## A search for a wanted minimum optical phonon frequency among crystals of space group P3m1

This search covers 8 crystals of space group P3m1. The target minimum optical phonon frequency is 23.95 cm⁻¹, with a tolerance of 1.00 cm⁻¹. One candidate at a time is calculated with LDA, using GPAW 26.7.0.

We already have the volume per atom of each candidate from earlier calculations. The values are as follows.

| candidate | volume per atom (Å³) |
|---|---|
| Cd2TeSe | 29.7 |
| LiInS2 | 21.6 |
| HfSeS | 22.0 |
| AlCuTe2 | 26.1 |
| Al4TeSeS2 | 23.6 |
| Cd2PI | 29.4 |
| LiInTe2 | 30.7 |
| LiInSe2 | 24.6 |

Earlier results for crystals of space group P3m1 help here. In them, volume per atom and minimum optical phonon frequency mostly move in opposite directions. The choice of candidate follows from this.

The first crystal tried is LiInSe2. The result is 36.64 cm⁻¹.

Since the result is too high, the next candidate has a larger volume per atom. It is AlCuTe2, whose volume per atom is 26.1 Å³. The calculation gives 34.00 cm⁻¹.

The result is too high. The search moves to a larger volume per atom. The next candidate is Cd2PI, at 29.4 Å³. It yields 30.59 cm⁻¹.

The value is too high. We therefore choose a crystal with a larger volume per atom. That crystal is LiInTe2, with 30.7 Å³. It gives 24.04 cm⁻¹.

The result lies within the tolerance. So this is the crystal sought.